At which pressure does the band gap of YNbO4 (Cmmm) reach 2.374 eV, within 0.006 eV? This question is answered by calculations with LDA in Quantum ESPRESSO. Structural relaxation was carried out beforehand, with r2SCAN. Only the settings 0, 3, 6 and 12 GPa can be used in the calculations.

We begin at 0 GPa and obtain 2.247 eV.

An extreme setting was tried first. Its result falls short of the target, which leaves settings on one side only. Next: 3 GPa, with 2.278 eV.

From the last two runs, a linear estimate gives about 12.3 GPa. The next run is made at 12 GPa, the setting closest to it, with the result 2.373 eV.

The result falls within the tolerance, and the search stops after three runs.

All of the runs discussed so far are collected in the following table, in the order of execution.

```json
[
  {"pressure (GPa)": 0, "band gap (eV)": 2.247},
  {"pressure (GPa)": 3, "band gap (eV)": 2.278},
  {"pressure (GPa)": 12, "band gap (eV)": 2.373}
]
```